The objective was a transverse speed of sound of 1.72 km/s, within 0.10 km/s, from one of 13 crystals of space group Amm2. Candidates were calculated one after another in UPET 0.3.1 with PET-OMat-S.

Values of mean nearest-neighbour distance for all candidates, taken from previous calculations, were as follows.

| candidate | mean nearest-neighbour distance (Å) |
|---|---|
| TaNb5P6 | 2.550 |
| TaNb5As6 | 2.639 |
| Al3NiPtMo | 2.612 |
| Cd4TeSe2S | 2.654 |
| Fe2CoPd3 | 2.592 |
| TaW2MoP4 | 2.477 |
| TaNb5N6 | 2.236 |
| TaNb2WP4 | 2.508 |
| CuAg3Pd2Sn2 | 2.849 |
| Ni5IrWMo | 2.542 |
| Hf2NiCu | 2.650 |
| Fe2CoNi2Pd3 | 2.590 |
| RhRu11 | 2.650 |

The choice was guided by earlier results for crystals of space group Amm2, among which a larger mean nearest-neighbour distance mostly went with a lower transverse speed of sound.

The initial candidate, Ni5IrWMo, yielded a transverse speed of sound of 2.75 km/s.

Since the value exceeded the target, Cd4TeSe2S was chosen for its larger mean nearest-neighbour distance of 2.654 Å. The result was 1.65 km/s.

This crystal fulfilled the target, 1.72 km/s, and the search ended after two runs.